r2SCAN+SOC calculations in the unnamed plane-wave code are used to find the biaxial strain in its plane at which Zr2TeSeS2 (single layer) has a minimum direct gap of 0.430 eV, to within 0.030 eV. The crystal structures had been relaxed with PBE before these calculations. Only the settings 0, +1.5, +3 and +6 % are open for runs.

The first run, at 0 %, gives 0.225 eV. First run at an extreme setting: the value is too low. All remaining settings lie on one side of it. Next is +3 %, with a result of 0.612 eV.

Drawing a straight line through the last two results gives about +1.6 %. +1.5 % is the nearest setting and yields 0.429 eV. That lies close enough to the target of 0.430 eV, and the search stops here after three runs.